I searched for the pressure that gives Cr (bcc) an elastic constant C11 of 543.9 GPa, accepting a deviation of 2.0 GPa. All runs used PBEsol with VASP. No settings other than 0, 2, 4, 6 and 8 GPa can be used for the runs.

At 0 GPa, the calculation gives 533.3 GPa. Since the starting point was an extreme setting and the result was too low, the search can only move in one direction. The next candidate is 2 GPa, and it yields 545.2 GPa. The result is within the tolerance, which ends the search after two runs. For reference, interpolation between the calculated points puts the exact value of 543.9 GPa at roughly 1.78 GPa.